**Finding the strain along [100] under uniaxial stress that gives AlIn6As7 (Cm) a target mean nearest-neighbour distance**

For AlIn6As7 (Cm), I need the strain along [100] under uniaxial stress that brings the mean nearest-neighbour distance to 2.5916 Å, within 0.0004 Å. The runs use r2SCAN in the unnamed code. I have no settings other than -1.6, -0.8, 0, +0.8 and +1.6 % to work with.

I begin with -1.6 % and get 2.5849 Å. I need to correct a value that is too low. Given that stretching a crystal usually moves its atoms apart, the setting to try is -0.8 %. It yields 2.5871 Å.

From a straight line through the last two runs: about +0.84 %. Next run at +0.8 %, the closest I can use. Result: 2.5915 Å. This result is within the tolerance, so no further runs are needed.